Target: a mean nearest-neighbour distance of 2.381 Å for Ga2AsP (Cm), within 0.001 Å. Setting varied: strain along [001] under uniaxial stress. Method: PBEsol in VASP. The data set covers -1.6, -0.8, 0, +0.8 and +1.6 % and no other settings.

We start at -1.6 %. This gives 2.371 Å. So far the result is too low. We know that stretching a crystal usually moves its atoms apart. This points to -0.8 %, which gives 2.374 Å. Drawing a straight line through the last two results puts the target near +1.07 %. The closest setting we can use is +0.8 %. The result is 2.381 Å. The result is within the tolerance, so no further run is needed.